Among 10 crystals that contain hafnium, one with a formation energy within 0.100 eV/atom of -0.510 eV/atom is sought. Calculations are performed with PBEsol in VASP 6.6.1 for a single candidate at a time.

The candidates and their volume per atom, as known from earlier calculations, are given in the table below.

```
candidate	structure	volume per atom (Å³)
HfTaNb5N7	Cm	10.658
ZrHfN2	Fdd2	11.568
Ca4Zr3HfTe12	P-1	29.758
HfAuSiP	P4/nmm	16.478
Lu3YZr4Hf8	P-6m2	23.035
Ba2HfTe4	I4/mmm	36.956
ZrHfSi2O8	C222	11.314
KLaHf2O6	I-42m	13.363
Zr2HfTaMo2	Imm2	18.990
ScZr2HfN	Cmc2_1	18.415
```

Among crystals that contain hafnium, a larger volume per atom has in earlier results mostly gone with a higher formation energy, and the selection is guided accordingly.

Starting with HfTaNb5N7, one obtains a formation energy of -1.325 eV/atom. Since the result is too low, the search moves to a larger volume per atom. The candidate HfAuSiP, whose volume per atom is 16.478 Å³, gives -0.515 eV/atom. It is thus the crystal that was sought, and the search ends here.